## A search among crystals of space group Cm for a wanted value of effective hole mass

The aim was to find, among 10 crystals of space group Cm, a crystal whose effective hole mass is 0.264 mₑ to within 0.020 mₑ. Each candidate was calculated separately using PBE in VASP.

Listed here is the band gap of each candidate, as obtained in earlier calculations.

```
candidate	band gap (eV)
Al5GaInAs7	1.0
Al12SbAs8P3	1.4
Al3B3Bi2SbAs3	0.4
Zn2Cd3Se3S2	0.8
ScAlGaInN4	1.8
Mg3Cd3Te5Se	1.3
Al5InAs2P4	1.1
Al7InAs3P5	1.5
Zn4CdTe2Se2S	0.8
YAl3P4	1.6
```

Among crystals of space group Cm, a larger band gap has generally gone together with a larger effective hole mass in earlier results. The selection here is guided accordingly.

Starting with YAl3P4, the result is 1.095 mₑ. The value is too high. Moving to a smaller band gap, the next candidate was Al3B3Bi2SbAs3, with 0.4 eV, and it gave 0.105 mₑ. Too low, so Zn4CdTe2Se2S was next, as its band gap of 0.8 eV is larger. The result was 0.195 mₑ. A linear estimate from the last two results points to a band gap near 1.1 eV. The closest remaining candidate is Al5InAs2P4, at 1.1 eV, which gives 0.276 mₑ. That matches the target of 0.264 mₑ, so this crystal is the one looked for.